## Biaxial strain in the (110) plane as a control on the density of V3Co (Pm-3n)

This search targets a density of 7.456 g/cm³, within 0.020 g/cm³, for V3Co (Pm-3n). The variable is the biaxial strain in the (110) plane, and HISS calculations in the unnamed plane-wave code supply each value. Runs are available at -2, -1, 0, +1 and +2 % and at no other settings.

Starting at 0 %, we find 7.383 g/cm³. The current result is too low, and stretching a crystal usually lowers its density. The next run therefore uses -2 % and yields 7.554 g/cm³. From the last two runs, a linear estimate gives about -0.9 %. The nearest setting we can use is -1 %, which yields 7.468 g/cm³. The value now falls within the tolerance, which ends the search after three runs.

The table below lists every run described above, in the order in which it was made.

| strain (%) | density (g/cm³) |
|---|---|
| 0 | 7.383 |
| -2 | 7.554 |
| -1 | 7.468 |